We search 12 films with (100) faces for a crystal with an ionisation energy of 4.7 eV, accepting deviations up to 0.1 eV. Each candidate is calculated separately with RPBE in VASP. The structures used here were not relaxed in the present calculations but had previously been relaxed with PBEsol. The starting point is the band gap of the candidates, taken from earlier calculations and given in the following table.

| candidate | crystal structure | film | band gap (eV) |
|---|---|---|---|
| Zn2HgSe3(100) | Imm2 | 8.2 Å | 1.421 |
| HfO2(100) | Pca2_1 | 5.2 Å | 4.175 |
| Sr2MgB2S6(100) | C2/m | 14.5 Å | 1.615 |
| BaIF(100) | P4/nmm | 11.5 Å | 3.550 |
| GeO2(100) | P4_2/mnm | 11.1 Å | 2.114 |
| Al5As2P3(100) | Imm2 | 7.9 Å | 1.349 |
| Si5Ge(100) | I-4m2 | 7.8 Å, H-capped | 1.243 |
| ZnCdF4(100) | Cmmm | 13.9 Å | 2.752 |
| CdHgS2(100) | Pmn2_1 | 8.3 Å | 1.508 |
| ZrSiO4(100) | I-4m2 | 3.7 Å | 3.856 |
| GaInO3(100) | C2/m | 12.7 Å | 1.973 |
| Sr2HfTiO6(100) | I4/m | 11.2 Å | 3.083 |

Earlier results for films with (100) faces show that those with a larger band gap mostly also have a higher ionisation energy, and this guides the choice of the next candidate. As the first candidate we take Sr2HfTiO6(100). Its ionisation energy comes out at 6.0 eV. Because the last result is too high, we move to GaInO3(100), whose band gap of 1.973 eV is smaller. The calculation yields 6.5 eV. Against the expectation, the value for GaInO3(100) lies further from the target, which shows that the band gap does not determine the outcome by itself. We proceed with the search. Since the result lies above the target, we turn to a crystal with a smaller band gap, namely Si5Ge(100) at 1.243 eV. It gives 4.7 eV. This lies within the tolerance around the target of 4.7 eV, so this crystal is the one sought, found after three runs.